The aim was to find the share of Sc replaced by Al at which the lattice parameter a of ScN (rock salt) reached 4.4427 Å, within 0.0200 Å. Calculations with MACE-MPA-0 in MACE were used to answer this. The set of settings at which runs could be made was restricted to 0, 25, 50, 75 and 100 %.

The first run, at 100 %, gave 4.0464 Å.

The first run sat at one end of the range of settings and fell short of the target. With settings left on one side only, 75 % was chosen next. It gave 4.2286 Å.

A linear estimate from the last two runs put the target at about 46 %, so the next run was made at the nearest available setting, 50 %. It gave 4.3427 Å.

The last two runs, joined by a straight line, pointed to about 28 %. At 25 %, the closest available setting, the result was 4.4316 Å.

The result lay close enough to the target of 4.4427 Å, so the search stopped here.